Using HSE06 in the unnamed plane-wave code, we search for the pressure at which the minimum direct gap of MgHgTe2 (I-42d) equals 1.840 eV within 0.010 eV. In this exercise, calculations are limited to 0, 1, 2 and 3 GPa.

Our first run is at 0 GPa. The result is 1.576 eV.

Our first run sat at the end of the range of settings, and its value came out too low. Only settings on one side remain, so we try 1 GPa next, which gives 1.671 eV.

A straight line through the last two runs reaches the target at about 2.8 GPa. The nearest available setting is 3 GPa, which gives 1.840 eV.

The result is within the tolerance, and the search is finished after three runs.